Finding the share of Na replaced by Cu that gives Na3CaYS4 (P-43m) a chosen density

Calculations with PET-OMAD-S in UPET 0.3.1 are used to find the share of Na replaced by Cu at which the density of Na3CaYS4 (P-43m) comes to 3.8 g/cm³, within 0.1 g/cm³. Only the settings 0, 33.3, 66.7 and 100 % are available for runs.

At 33.3 %, the first run yields 2.8 g/cm³. This lies below the target. To see which way the value moves, a second run is made at 66.7 %, which gives 3.3 g/cm³. The result approached the target but fell short, so the search continues at 100 %, which gives 3.8 g/cm³. The target, 3.8 g/cm³, is reached within the tolerance, so the search ends.